**Selecting from crystals that contain nickel by minimum optical phonon frequency**

Which of 10 crystals that contain nickel has a minimum optical phonon frequency of 98 cm⁻¹, within 4 cm⁻¹? We calculate the minimum optical phonon frequency one candidate at a time with SevenNet-0 in SevenNet. Earlier calculations supply the volume per atom for all candidates. We list them in the table below.

| candidate | structure | volume per atom (Å³) |
|---|---|---|
| NiPdSiGe | Pmc2_1 | 14.26 |
| Hf2NiPtGe2 | R3m | 18.15 |
| Co6NiPt | P4/mmm | 11.53 |
| AlNi | R-3m | 12.50 |
| Ni7Pd | Pmmm | 11.41 |
| Fe2NiRu | P4/mmm | 12.49 |
| NiRu2 | P-3m1 | 12.99 |
| Al4NiAgIr2 | Cmmm | 14.11 |
| Co2NiSi6 | P-3m1 | 13.01 |
| Ni3TeO6 | R3 | 10.74 |

We let earlier results guide the choice: for crystals that contain nickel, the minimum optical phonon frequency is mostly lower where the volume per atom is larger.

The search begins with Hf2NiPtGe2 and obtains 54 cm⁻¹. We need a smaller volume per atom and take NiPdSiGe, with 14.26 Å³. It returns 75 cm⁻¹. That is too low, so we take a crystal with a smaller volume per atom: Co2NiSi6, with 13.01 Å³. It gives 59 cm⁻¹. Co2NiSi6 goes against the rule of thumb and moves away from the target. The volume per atom alone does not decide, and we go on. We need a smaller volume per atom and take Co6NiPt, with 11.53 Å³. It returns 97 cm⁻¹. Co6NiPt meets the target with 97 cm⁻¹, after four runs.